The aim is a lattice parameter c of 6.116 Å (tolerance 0.007 Å) for Pt4Si3Ge (Pm), to be reached by varying the share of Pt replaced by Pd. Calculations use PBEsol in Quantum ESPRESSO. Only the settings 0, 25, 50, 75 and 100 % are admissible for the calculations.

We start at 25 % and obtain 5.996 Å. Too low, but a single point leaves the direction open, so a second run follows at 50 %. It yields 6.038 Å. Linear estimation from the two latest runs gives about 96 %. The nearest available setting is 100 %, which returns 6.115 Å. No further adjustment is required, as this result meets the tolerance.

Below, the runs appear in the order in which they were made.

```
share replaced (%),c (Å)
25,5.996
50,6.038
100,6.115
```